# Biaxial strain in the (010) plane required for a target band gap in Zn2SiGeN4 (Pc)

Calculations with revPBE+D3(BJ), carried out in CP2K, were used to determine the biaxial strain in the (010) plane at which the band gap of Zn2SiGeN4 (Pc) equals 3.05 eV within 0.03 eV. Structural relaxation was carried out separately, with PBEsol, before the properties were computed. The search is restricted to the computed settings, namely -3, -1.5, 0, +1.5 and +3 %.

At +1.5 %, the initial calculation yields 2.68 eV. As the result falls short of the target and its dependence is not yet known, a further run is made at 0 %. It gives 2.85 eV.

On a straight line through the last two results, the target lies at approximately -1.8 %. At -1.5 %, the closest available setting, the value is 2.98 eV. A linear estimate from the last two results places the target near -2.3 %. The closest setting, -3 %, gives 3.06 eV. As the result falls within the tolerance, the search is complete.